We want the strain along [1-100] under uniaxial stress at which the transverse strain of La2O3 (P-3m1) comes to -0.26 %, give or take 0.07 %, and we are finding it with PET-MAD-S 1.6+D3(BJ) in UPET. The available settings are -1.5, -0.75, +0.75 and +1.5 %, and nothing in between can be run.

Starting from -0.75 %, we get 0.37 %.
Our current value is too high, and a crystal that is stretched in one direction usually shrinks across it. That tells us which side to search, so the next setting was +0.75 %, giving -0.31 %.
This meets the target of -0.26 % within the tolerance, and the search is finished.